Here it is shown how one of 14 crystals that contain indium can be found with a band gap within 0.050 eV of 1.196 eV. Each calculation is made with r2SCAN in the unnamed plane-wave code and covers a single candidate. A different method, LDA, had been used to relax the crystal structures before these calculations were made.

The mean atomic mass of each candidate is already known and is listed in the following table.

| candidate | mean atomic mass (u) |
|---|---|
| MgIn2SiO6 (I4/m) | 37.80 |
| In2SiSnO6 (I4/m) | 47.24 |
| Y2ScInN4 (R-3m) | 49.20 |
| In2PN (R3m) | 68.66 |
| AlGa2InSb4 (Pm) | 96.04 |
| InMo3Se3 (P6_3/m) | 91.37 |
| Ga2In2P3F3 (R3) | 51.90 |
| Ga2In2N3F3 (R3) | 46.81 |
| ZnIn2SiO6 (I4/m) | 41.91 |
| InBiSO2 (I4mm) | 77.57 |
| Ga2In3As2P3 (Imm2) | 72.67 |
| Al2InBSb4 (R3m) | 83.33 |
| AlGa4In3Sb8 (R3m) | 101.53 |
| In4As3N (R3m) | 87.26 |

The choice of candidates can be guided by earlier results for crystals that contain indium. In those, the band gap was mostly smaller when the mean atomic mass was higher.

A value of 0.356 eV is obtained for AlGa2InSb4, the first candidate. The result lies below the target. For this reason In2PN is taken next, as its mean atomic mass is lower (68.66 u). A value of 0.000 eV is obtained. The result for In2PN has moved away from the target, against the rule of thumb. So mean atomic mass is not all that counts, and the search is continued. A lower mean atomic mass should bring the value up, so MgIn2SiO6 is chosen, with 37.80 u. Its result is 1.473 eV. A linear estimate from the last two results gives a mean atomic mass of about 43.60 u for the target. Among those left, ZnIn2SiO6 is nearest with 41.91 u. It gives 1.353 eV. A straight line through the last two results puts the target at a mean atomic mass of about 47.29 u. Of the remaining candidates, In2SiSnO6 comes nearest, with 47.24 u, and gives 0.000 eV. If a straight line is drawn through the last two results, the target is expected at a mean atomic mass of about 42.53 u. The closest candidate left is Ga2In2N3F3 (46.81 u), for which 1.209 eV is obtained. The crystal that was sought has thus been found.